Search over biaxial strain in the (0001) plane for the c-axis lattice thermal conductivity at 300 K of CaZn2P2 (P-3m1)

The aim was a c-axis lattice thermal conductivity at 300 K of 3.3 W/(m K) for CaZn2P2 (P-3m1), with a tolerance of 0.1 W/(m K), reached by varying the biaxial strain in the (0001) plane. All runs were done in UPET 0.3.1 at the PET-OMat-S level. Runs were available for -3, -1.5, 0, +1.5 and +3 %, and only for these.

The run at 0 % came first and yielded 4.0 W/(m K). Too high so far. The direction could not be told from one run, so a run at +1.5 % was added, which gave 3.7 W/(m K). The straight line through the last two points crossed the target at about +3.5 %. At +3 %, the nearest setting, the result was 3.2 W/(m K). The result lay within the tolerance of the target, so no further runs were made.